The aim is to find, among 12 crystals of space group Cmmm that contain oxygen, one with a volume per atom of 12.62 Å³, within 0.10 Å³. Candidates are calculated one at a time with PBEsol in the unnamed code.

The table lists the mean atomic mass of each candidate, which is already known.

| candidate | mean atomic mass (u) |
|---|---|
| Sn3PbO8 | 57.61 |
| TaV3O8 | 38.48 |
| RuWO4 | 58.15 |
| SrCo2O3 | 42.25 |
| Ti3PbO8 | 39.90 |
| ZrGeO4 | 37.98 |
| La4TeSO4 | 77.93 |
| FeTeO4 | 41.24 |
| TiVO4 | 27.13 |
| SbPO4 | 36.12 |
| HfGeO4 | 52.52 |
| SrZn2O3 | 44.40 |

Earlier results for crystals of space group Cmmm that contain oxygen show that those with a higher mean atomic mass mostly have a larger volume per atom, and this guides the choice.

Starting with La4TeSO4, the volume per atom comes out as 20.47 Å³. Since the result is too high, FeTeO4 is chosen for its lower mean atomic mass (41.24 u). It gives 11.45 Å³. Drawing a straight line through the last two results points to a mean atomic mass of about 46.00 u. SrZn2O3, with 44.40 u, is nearest among those left and gives 13.74 Å³. The last two results, joined by a straight line, suggest a mean atomic mass near 42.85 u. Next is SrCo2O3 (42.25 u), the closest remaining, with 12.64 Å³. The search is complete, since this crystal's result is within the tolerance.